We searched among 12 crystals of four elements for one with a minimum optical phonon frequency of 142.01 cm⁻¹, within 3.00 cm⁻¹, calculating the minimum optical phonon frequency of one candidate at a time with PET-OMat-S in UPET.

Earlier calculations had given the bulk modulus for every candidate. These values are collected in the following table.

```
candidate,bulk modulus (GPa)
AlSbAsN (P3m1),64.8
Cu6Te2SeS3 (P3m1),70.3
Co3PtSi3Ge (R3),192.0
Ga2InSbN2 (Imm2),77.0
Mg3Cd3SeS5 (Cm),51.9
TiIr2WO8 (Cmm2),231.9
Ti2SnBrN3 (P4/mmm),146.9
KNaNbSe2 (P3m1),23.8
InAgAu4Sn6 (P3m1),58.3
YIr2ReSi2 (Cmmm),202.3
Ti2CrAl12Mo (P4/mmm),109.3
YSc2Al2N5 (R3m),198.1
```

For crystals of four elements, earlier results indicated that a higher bulk modulus mostly went with a higher minimum optical phonon frequency. We used this to choose among the candidates.

We began with Co3PtSi3Ge and obtained 90.71 cm⁻¹.

The value lay below the target, so the search moved to a higher bulk modulus. For TiIr2WO8, with 231.9 GPa, the calculation gave 143.94 cm⁻¹.

The result was within the tolerance of the target, which identified this crystal as the one sought.